# Which pressure gives YNbO4 (P-4m2) the wanted density

Runs with MACE-MPA-0 in MACE 0.3.16 are used to locate the pressure at which the density of YNbO4 (P-4m2) equals 6.142 g/cm³, within 0.020 g/cm³. The calculations can be done at 0, 4, 8 and 12 GPa and at no other settings.

Starting at 0 GPa, the result is 5.768 g/cm³. Current value: too low. Since pressure raises the density, the next setting is 8 GPa. Result: 6.031 g/cm³. A straight line through the last two runs reaches the target at about 11.4 GPa. Nearest available setting 12 GPa: 6.140 g/cm³. The target was 6.142 g/cm³, and this result is within tolerance. Done.